**Picking out one of the crystals of two elements by its density**

The question is which of 11 crystals of two elements reaches a density of 4.996 g/cm³, give or take 0.400 g/cm³. Each candidate gets its own r2SCAN calculation in the unnamed code.

The table below gives the mean atomic mass for all candidates, known in advance.

| candidate | mean atomic mass (u) |
|---|---|
| CdSe (zinc blende) | 95.7 |
| ReB (I4_1/amd) | 98.5 |
| SrF2 (fluorite) | 41.9 |
| GaP (rock salt) | 50.3 |
| WMo (CsCl type) | 139.9 |
| TiO2 (Pbcn) | 26.6 |
| Al2O3 (Cmcm) | 20.4 |
| TaPd2 (Immm) | 131.3 |
| ZnSe (P6_3mc) | 72.2 |
| PdRu (P-6m2) | 103.7 |
| MgO (rock salt) | 20.2 |

In crystals of two elements, the trend from earlier results is that the density is mostly higher where the mean atomic mass is higher. We'll let that guide the choice.

Starting with TaPd2, the result is 14.021 g/cm³.

The value being too high, the search turns to GaP, which has a lower mean atomic mass (50.3 u). Its calculated value is 4.987 g/cm³.

So the search stops here: this crystal is the one, found after two runs.